For Si3Ge (Cm), runs with PBEsol in GPAW 26.7.0 were used to locate the share of Si replaced by B that gives a lattice parameter b of 3.8959 Å ± 0.0090 Å. The search is restricted to the computed settings, namely 0, 2.78, 5.56 and 11.11 %.

The run at 2.78 %, the first of the series, gives 3.8590 Å. Being too low, the result calls for a second run. With no direction known from one run, 11.11 % is chosen, giving 3.7113 Å. On a straight line through the last two results, the target lies at approximately 0.7 %. At 0 %, the closest available setting, the value is 3.8908 Å. The result is close enough to 3.8959 Å, so no further runs are needed. The search took three runs.